## Finding a crystal with a chosen density among crystals that contain nitrogen

We have 12 crystals that contain nitrogen. We want one with a density of 13.86 g/cm³, give or take 0.30 g/cm³. Each candidate is calculated in turn, using AM05 in SIESTA. The table below lists the mean atomic mass of each candidate. These values are already known.

| candidate | mean atomic mass (u) |
|---|---|
| MoN (WC type) | 55 |
| LuSc2AlN4 (I-4m2) | 43 |
| AlWN2 (P3m1) | 60 |
| ZrTiNbN3 (P3m1) | 46 |
| ZnGeN2 (P3m1) | 42 |
| GaAlN2 (P-4m2) | 31 |
| HfN (rock salt) | 96 |
| W2MoN3 (P3m1) | 84 |
| AlGa3In2N6 (Cm) | 46 |
| ZrHf5N6 (P-6m2) | 89 |
| Si3N4 (P6_3/m) | 20 |
| Nb2W3C2N3 (Pm) | 80 |

For crystals that contain nitrogen, past results show a trend. When the mean atomic mass is higher, the density is mostly higher as well. We let this guide the search. We start with W2MoN3. The result is 12.14 g/cm³. Since the value is too low, a crystal with a higher mean atomic mass is chosen next. This is HfN, with 96 u, and it gives 14.01 g/cm³. That is our crystal. In total we made two runs.